From a pool of 13 crystals of space group R-3m that contain nickel, one candidate at a time is calculated with PBEsol in VASP 6.6.1, with the goal of finding a density of 9.4 g/cm³ to within 0.3 g/cm³. For each candidate, the mean atomic mass is available in advance and is shown below.

| candidate | mean atomic mass (u) |
|---|---|
| Fe2Ni3 | 57.55 |
| Li3Ni3AgO8 | 28.85 |
| LaNi3 | 78.75 |
| Al6Ni | 31.51 |
| Al4CoNi2 | 40.61 |
| Fe3Ni | 56.56 |
| NiCu4Ag | 70.12 |
| Ni3Au | 93.26 |
| ZrNiSi4 | 43.71 |
| Ni6HgSn | 83.93 |
| FeCoNi2 | 58.04 |
| Ni3Pt | 92.79 |
| CoNi3 | 58.75 |

In the case of crystals of space group R-3m that contain nickel, earlier work shows that a higher mean atomic mass is largely associated with a higher density, and the search is steered accordingly. Li3Ni3AgO8 is calculated first and gives 5.1 g/cm³. As this falls short of the target, a crystal with a higher mean atomic mass is chosen next: CoNi3, with 58.75 u, which gives 9.4 g/cm³. Agreement with 9.4 g/cm³ is achieved within the tolerance, identifying this crystal as the one sought.